This search looks for the share of In replaced by Al at which the volume per atom of Ga2In3P5 (I-4m2) comes to 22.036 Å³, within 0.200 Å³, using PBE in the unnamed code. Only the settings 0, 33.3, 66.7 and 100 % are available for runs.

A first run at 33.3 % returns 22.999 Å³.

This is too high, and one run does not show which way to move, so the second run goes to 0 %. It gives 24.124 Å³.

From a linear estimate on the last two points, the target lies at about 62 %. The run at the nearest setting, 66.7 %, gives 21.906 Å³.

The target of 22.036 Å³ is met within the tolerance, so no further run is needed.